Calculations with PBE in VASP 6.6.1 were used to find at which biaxial strain in the (0001) plane the density of Ti4CN3 (R-3m) came to 5.34 g/cm³, within 0.02 g/cm³. Only -4.5, -3, -1.5 and 0 % were available as settings for the runs.

The starting point was -4.5 %, where the value came out as 5.58 g/cm³. The value so far was too high. Since stretching a crystal usually lowers its density, the next run used -1.5 %, which gave 5.34 g/cm³. Since this lay within the tolerance, the search was complete.